We look for the biaxial strain in the (100) plane that gives ZrHfN (Cmmm) a volume per atom of 15.19 Å³, within 0.03 Å³, using PBEsol calculations in VASP. For this exercise, the available settings are limited to -2.4, -1.6, -0.8 and 0 %.

The first run, at 0 %, gives 15.38 Å³. So far the result is too high, and it is known that stretching a crystal usually gives it more volume. The search therefore continues with -0.8 % and obtains 15.20 Å³. The target of 15.19 Å³ is now met within the tolerance, and the search is complete.